Aim of this experiment: find the biaxial strain in the (010) plane that brings the strain normal to the plane of CuSe2O5 (C2/c) to 1.1 % (tolerance 0.2 %). Method: SevenNet-0+D3(BJ), as implemented in SevenNet. For this question, only the settings -1.5, -0.75, +0.75 and +1.5 % are open to us in the runs.

The first run, at +1.5 %, gives −1.2 %. Known from physics: a crystal that is stretched in a plane usually gets thinner across it. With the current value too low, the search moves to +0.75 % and obtains −0.6 %. Drawing a straight line through the last two results, we expect the target near −1.38 %. The closest setting we can use is −1.5 %. It gives 1.6 %. The last two runs, joined by a straight line, point to roughly −0.99 %. At −0.75 %, the nearest setting available, the result is 0.8 %. The target of 1.1 % is enclosed by the results for −1.5 % and −0.75 %, two neighbouring settings, but the tolerance is met by neither. The nearer result belongs to −0.75 % and is 0.8 %. If one joins the two results by a straight line, it crosses the target at about −1.03 %.